Using PBE in GPAW 26.7.0, we calculate the net spin moment per atom of 12 films that contain iron one at a time until one lies within 0.05 μB of 0.87 μB. The table below lists the density of states near the Fermi level of each candidate from earlier calculations.

| candidate | crystal structure | film | DOS within 0.2 eV of the Fermi level (states/eV per atom) |
|---|---|---|---|
| FeSi(10-10) | – | 7 Å, Si at the surface | 0.90 |
| FeTe(10-10) | NiAs type | 3.6 Å | 0.97 |
| Fe3C2(110) | I4/mmm | 4.0 Å | 0.65 |
| FeSi2(111) | fluorite | 15.6 Å | 0.88 |
| Fe2MoB4(001) | Immm | 6.3 Å | 0.53 |
| Li3Al2Fe3(110) | – | 8 Å, Li at the surface | 0.71 |
| FeB(001) | Pnma | 6.0 Å | 0.63 |
| CrFeTe2(010) | Imm2 | 11.4 Å | 0.70 |
| FeRu(110) | CsCl type | 10.5 Å | 1.44 |
| FeSe(10-10) | wurtzite | 13.5 Å | 1.11 |
| Fe3Pd2Pt(110) | P4/mmm | 3.8 Å | 1.03 |
| AlFe3(110) | – | 8 Å, Fe at the surface | 0.99 |

Earlier results for films that contain iron suggest a rule. Those with a higher density of states near the Fermi level mostly show a larger net spin moment per atom, and this steers the choice.

First we calculate FeRu(110): the net spin moment per atom is 1.59 μB. This is too high, so the next candidate has a lower density of states near the Fermi level: FeSe(10-10), with 1.11 states/eV per atom. It gives 1.27 μB. A straight line through the last two results puts the target at a density of states near the Fermi level of about 0.70 states/eV per atom. Of those left, CrFeTe2(010) comes nearest (0.70 states/eV per atom), and it gives 1.66 μB. The rule of thumb fails for CrFeTe2(010), whose result moved away from the target. Since the density of states near the Fermi level is not the only factor, we keep searching. Since the value is above the target, the next choice is Fe2MoB4(001), whose density of states near the Fermi level is lower at 0.53 states/eV per atom. The result is 0.49 μB. Drawing a straight line through the last two results gives a density of states near the Fermi level of about 0.59 states/eV per atom for the target. Next, then, is FeB(001) (0.63 states/eV per atom), with 0.91 μB. This crystal meets the target of 0.87 μB, and the search stops here.